The pressure required for a chosen density in ZnFeCoSi (F-43m)

The problem is to find the pressure at which the density of ZnFeCoSi (F-43m) reaches 7.07 g/cm³, within 0.02 g/cm³. Calculations with BLYP in VASP are used to answer it. The admissible settings for a run are 0, 3, 6 and 9 GPa. No other values can be treated.

We begin at 0 GPa, which yields 6.75 g/cm³. We know from physics that pressure raises the density. With the present value too low, the appropriate next setting is 3 GPa, and the calculation there gives 6.92 g/cm³. Drawing a straight line through the two most recent points, we expect the target at roughly 5.6 GPa. The closest setting we can use is 6 GPa. It gives 7.07 g/cm³. This agrees with the target within the tolerance, and the search concludes.